## Searching films with (111) faces for a target ionisation energy

The target is an ionisation energy of 4.763 eV, within 0.100 eV. There are 12 films with (111) faces to choose from. Candidates are calculated one by one, using PBE in Quantum ESPRESSO.

The table below shows the band gap for each candidate. These values come from earlier calculations.

| candidate | crystal structure | film | band gap (eV) |
|---|---|---|---|
| K2PtBr6(111) | Fm-3m | 18.3 Å | 1.3 |
| Mg2Sn(111) | antifluorite | 3.9 Å | 0.3 |
| MgTe2(111) | Pa-3 | 12.3 Å | 0.7 |
| BaF2(111) | fluorite | 18.0 Å | 6.1 |
| Si(111) | diamond | 15.7 Å, H-capped | 0.9 |
| Sr3H4Br2(111) | – | 10 Å, Br at the surface | 2.1 |
| Ag2O(111) | Pn-3m | 11.1 Å | 0.4 |
| PbF2(111) | fluorite | 3.5 Å | 3.6 |
| Cu2O(111) | Pn-3m | 9.9 Å | 0.5 |
| RbNaS(111) | – | 9 Å, Na at the surface | 1.6 |
| Cd3H2F4(111) | – | 10 Å, H at the surface | 2.2 |
| SrH2(111) | fluorite | 10.2 Å | 1.7 |

Earlier results cover films with (111) faces. In them, the ionisation energy is mostly higher where the band gap is larger. This helps decide which candidate to try.

The first calculation is for Sr3H4Br2(111). It gives an ionisation energy of 6.632 eV.

This lies above the target. A smaller band gap should help. Mg2Sn(111) is taken next, with a band gap of 0.3 eV. The result is 3.700 eV.

Draw a straight line through the last two results. It reaches the target near a band gap of 1.0 eV. The closest remaining candidate is Si(111), with 0.9 eV. Its result is 4.754 eV.

This crystal meets the target of 4.763 eV. The search is complete.